**Hunting through crystals with the zinc-blende structure for a target density**

Which of 15 crystals with the zinc-blende structure has a density of 5.658 g/cm³, within 0.200 g/cm³? I calculated the density with PBE0 in VASP 6.6.1, one candidate at a time. The table gives the mean atomic mass of each candidate, which I knew beforehand:

```
candidate  mean atomic mass (u)
AlN                        20.5
InAs                       94.9
KBr                        59.5
MgSe                       51.6
HgTe                      164.1
GaF                        44.4
RbBr                       82.7
KI                         83.0
ZnSe                       72.2
NaH                        12.0
GaGe                       71.2
MgS                        28.2
CdTe                      120.0
MgO                        20.2
HfN                        96.2
```

For crystals with the zinc-blende structure, earlier results show a clear tendency: a higher mean atomic mass mostly comes with a higher density. I let this guide the choice.

First up is GaF, with a density of 3.241 g/cm³. The result is below the target, so I picked KI, whose mean atomic mass is higher at 83.0 u. It gives 2.210 g/cm³. Against the rule of thumb, the result for KI drifted away from the target. The mean atomic mass alone does not decide, and I went on. Since the value is too low, I chose CdTe, with a mean atomic mass of 120.0 u, which is higher. The result is 5.642 g/cm³. That value is what I was looking for, so the search ends with this crystal.